# A search over pressure for a chosen density of Sc2O3 (R-3c)

The aim was to find the pressure at which the density of Sc2O3 (R-3c) reached 4.079 g/cm³, within 0.006 g/cm³. This was done with PBEsol calculations in VASP. Only the settings 0, 2, 4 and 6 GPa were available for the runs.

The first value obtained, at 0 GPa, was 3.957 g/cm³. The value so far was too low. Since pressure raises the density, the next run used 2 GPa, which gave 4.000 g/cm³. Drawing a straight line through the last two results placed the target near 5.7 GPa. The closest setting available was 6 GPa, and it gave 4.081 g/cm³. The search was therefore finished, having reached 4.079 g/cm³ within the tolerance.